I search for the pressure that gives Pd2Ge (P6_3/mmc) a lattice parameter a of 4.2873 Å (tolerance 0.0030 Å), calculating with PBE in VASP. My calculations are restricted to 0, 3, 6 and 12 GPa, so the answer has to come from those runs.

I start at 0 GPa, which gives 4.3198 Å.

Pressure usually shortens the lattice parameters. With the current value too high, that points me to 6 GPa, and the run there gives 4.2863 Å.

The run at 6 GPa gives 4.2863 Å, which meets the target. I stop here after two runs.

Interpolated between the runs, the value would be exactly 4.2873 Å at roughly 5.82 GPa.